Reaching a target change in volume per atom in LiCuCl2 (R-3m) by varying the pressure

At which pressure does the change in volume per atom of LiCuCl2 (R-3m) come to −5.8 %, within 0.6 %? This is determined here by calculations with PBE, carried out in CP2K 2026.2. Runs can be performed at 3, 6, 9 and 12 GPa, and at no settings in between.

The first run, at 12 GPa, gives −17.2 %. The opening run sat at one end of the available settings, and the value it produced was too low. The remaining candidates all lie on one side, so 6 GPa comes next. Its result is −10.6 %.

A linear estimate from the last two results places the target near 1.6 GPa, so the next run is at 3 GPa, the closest available setting. It yields −6.1 %. The value is close enough to the target, and the search ends after three runs.